The question is which strain along [100] under uniaxial stress brings the uniaxial stress of Al4Se3S3 (P2/m) to −1.1 GPa, within 0.2 GPa. Calculations with PBE+D3(BJ) in VASP answer it. Runs are available only at -1.5, -0.75, +0.75 and +1.5 %.

The search begins at −1.5 %, with a result of −2.1 GPa. More stretching needs more tensile stress. With the value too low, the next run uses +0.75 % and gives 1.0 GPa. A straight line through the last two runs reaches the target at about −0.77 %. The nearest available setting, −0.75 %, gives −1.0 GPa. The target is −1.1 GPa, and this result is within tolerance. The search ends after three runs.